Goal: find the biaxial strain in its plane at which the band gap of GaInSe2 (single layer) reaches 1.442 eV, within 0.040 eV. We run PBEsol calculations in VASP. The only settings we can calculate are 0, +1, +2 and +4 %.

We begin with 0 %, which yields 1.632 eV. The first run sits at an end of the available settings and comes out too high. That leaves settings on one side only. Next is +2 %, which gives 1.254 eV. Drawing a straight line through the last two points puts the target near +1.0 %. At +1 %, the nearest option, we obtain 1.437 eV. That is within the tolerance. The search takes three runs in total.